The question is at which shear strain between [110] and [001] the mean nearest-neighbour distance of SrCl2 (fluorite) reaches 3.0460 Å, to within 0.0010 Å. We answer it by calculation with PBE in VASP. The calculations are limited to a fixed set of settings, namely 0, +0.75, +1.5 and +2.25 %, and no values in between are available.

At 0 %, the starting point, the result is 3.0498 Å. With the first run at one end of the range and its value too high, there is only one direction left to search. +1.5 % comes next and yields 3.0348 Å.

The target lies between the results at 0 % and +1.5 %, so we try +0.75 %, which lies between them. It gives 3.0423 Å. Between the neighbouring settings 0 % and +0.75 % the result passes the target of 3.0460 Å, yet neither run falls within the tolerance. The best we have is +0.75 %, which gives 3.0423 Å. If we interpolate linearly, the target corresponds to about +0.38 %.